The aim is to find the biaxial strain in the (001) plane at which Al4SbAs3 (P-43m) has a volume per atom of 23.95 Å³, to within 0.03 Å³. The runs use LDA+SOC in the unnamed plane-wave code. Only the settings -0.75, 0, +0.75 and +1.5 % are available, so the search is limited to these values.

We start at 0 % and get 23.76 Å³.

The current value is too low. From physics, stretching a crystal usually gives it more volume. That points us to +0.75 %, and the run gives 23.93 Å³.

This is within the tolerance, so the search ends here.